## Maximum zone-centre phonon frequency without LO shift among crystals of space group P4/mmm

Among 10 crystals of space group P4/mmm, one with a maximum zone-centre phonon frequency without LO shift of 208.78 cm⁻¹, within 20.00 cm⁻¹, was sought. Candidates were calculated one after another with PET-OMAD-S, using UPET. For all candidates, the mean atomic mass was known beforehand:

| candidate | mean atomic mass (u) |
|---|---|
| Ti2GaCu | 57.3 |
| YSc2AlN4 | 32.7 |
| ZnAgPt6 | 168.0 |
| LiAuSe | 94.3 |
| ZnCuH2 | 32.7 |
| TaCu2Ir | 125.1 |
| Al3Ag | 47.2 |
| AlCuRh2 | 74.1 |
| Ti4CN3 | 30.7 |
| TaNbW2 | 160.4 |

The choice of candidates followed earlier results for crystals of space group P4/mmm, in which a higher mean atomic mass mostly came with a lower maximum zone-centre phonon frequency without LO shift.

First, TaNbW2 was taken, giving a maximum zone-centre phonon frequency without LO shift of 238.64 cm⁻¹. A candidate with a higher mean atomic mass was needed because the result was too high. ZnAgPt6, with 168.0 u, gave 199.21 cm⁻¹. This was the crystal sought, and the search ended after two runs.